This section determines which strain along [001] under uniaxial stress brings the uniaxial stress of LaBO3 (P2_1/m) to 1.388 GPa within 0.100 GPa, using PBE+D3 in SIESTA. Calculations are available only at -2, -1, +1 and +2 %.

Beginning at +1 %, the calculation returns 0.687 GPa. It is known that more stretching needs more tensile stress. Given a result that is too low, the search continued with +2 %, which gave 1.345 GPa. This lies within the tolerance, and the search ends after two runs.